### MgCd4Te5 (Imm2): the biaxial strain in the (010) plane that gives a chosen minimum direct gap

For MgCd4Te5 (Imm2), the biaxial strain in the (010) plane is sought at which the minimum direct gap equals 0.37 eV to within 0.02 eV. The runs use LDA in CP2K 2026.2. Relaxation of the crystal structures had been done with PBE before the present calculations. Calculations can be done at 0, +1.2, +2.4 and +3.6 % and at no other setting.

A first calculation at 0 % yields 0.70 eV.

A value that is too high at the outermost setting leaves a single direction open. The search therefore continues with +2.4 % and obtains 0.48 eV.

A linear estimate from the last two runs puts the target at about +3.6 %. The nearest available setting, +3.6 %, gives 0.36 eV.

This agrees with 0.37 eV to within the tolerance, and the search is complete.